Among 10 crystals that contain zirconium, one with a volume per atom of 17.8 Å³, within 0.5 Å³, is to be found. Candidates are calculated one by one with PBEsol in VASP 6.6.1. To guide the search, we use the mean atomic mass of each candidate, which is already available:

```
candidate             mean atomic mass (u)
ZrHf5C2 (C2)                           126
Zr3TiSe8 (P-43m)                        79
MgZr3 (Cu3Au type)                      74
ZrCuSi2 (P4/nmm)                        53
Ba2ZrTiO6 (P4/mmm)                      51
Zr2TaGe6 (C222)                         89
Zr3Hf5Si8 (Pm)                          87
ZrSi4GeSn2O16 (Fmmm)                    32
BaZrSnPbO6 (F-43m)                      65
Zr2TaB6 (R-3m)                          48
```

Among crystals that contain zirconium, a higher mean atomic mass mostly goes with a larger volume per atom, according to earlier results. This helps us choose the next candidate.

Our first choice is Zr2TaB6, which gives 9.7 Å³. Too low. We therefore choose Zr2TaGe6, whose mean atomic mass is higher (89 u), and find 17.0 Å³. We are below the target, so we move to ZrHf5C2, with a higher mean atomic mass of 126 u. Its result is 17.7 Å³. This is the crystal we were looking for, so the search ends after three runs.